# Screening aluminium vacancies by defect formation energy

Which of these 16 aluminium vacancies has a defect formation energy of 3.64 eV, give or take 0.20 eV? We work through them one by one with PBEsol runs in the unnamed plane-wave code. Each candidate's outward shift of the neighbours is known from previous calculations and listed below.

| candidate | crystal structure | defect | mean outward shift of neighbours (Å) |
|---|---|---|---|
| AlCu6Sn | Pmm2 | Al vacancy, cell of 31 atoms | −0.01 |
| NbAlCo2 | Heusler | Al vacancy, cell of 31 atoms | 0.00 |
| Al4GaIn7N12 | P3m1 | Al vacancy (site 1 of 2), cell of 23 atoms | 0.34 |
| AlB2AsP2 | Cm | Al vacancy, +3% biaxial strain in the (10-10) plane, cell of 23 atoms | −0.25 |
| AlCu | C2/m | Al vacancy (next to 6 Al and 6 Cu), cell of 29 atoms | −0.06 |
| Ti6AlSiC4 | P-6m2 | Al vacancy, cell of 47 atoms | 0.00 |
| Zr2Al4C5 | R-3m | Al vacancy (site 1 of 2), cell of 43 atoms | 0.31 |
| Ti4Al2WC3 | R3m | Al vacancy (next to 6 Al and 6 Ti), cell of 39 atoms | 0.00 |
| Nb6AlGa | Pm-3 | Al vacancy, cell of 31 atoms | 0.00 |
| TiNbAl6 | C2/m | Al vacancy (next to 8 Al, 1 Nb and 3 Ti), cell of 23 atoms | −0.04 |
| ZrAl3 | I4/mmm | Al vacancy (site 2 of 3), cell of 39 atoms | −0.04 |
| Al2CuAg | Pmmm | Al vacancy, cell of 31 atoms | −0.07 |
| TaAlCu2 | P4/mmm | Al vacancy, cell of 31 atoms | −0.07 |
| Al2S3 | R-3c | Al vacancy, cell of 39 atoms | 0.04 |
| TiAl2 | Cmmm | Al vacancy (site 3 of 3), cell of 35 atoms | −0.01 |
| Al6CoNiRu4 | Cmmm | Al vacancy (8-fold site), cell of 35 atoms | −0.07 |

Among aluminium vacancies, a larger outward shift of the neighbours mostly goes with a higher defect formation energy in earlier results. We use that to guide the choice.

Starting with the Al vacancy in AlB2AsP2: −0.78 eV. That falls short. Trying a larger outward shift of the neighbours with the Al vacancy in NbAlCo2 (0.00 Å) gives 3.61 eV. This one fits 3.64 eV within the tolerance, so the search ends here after two runs.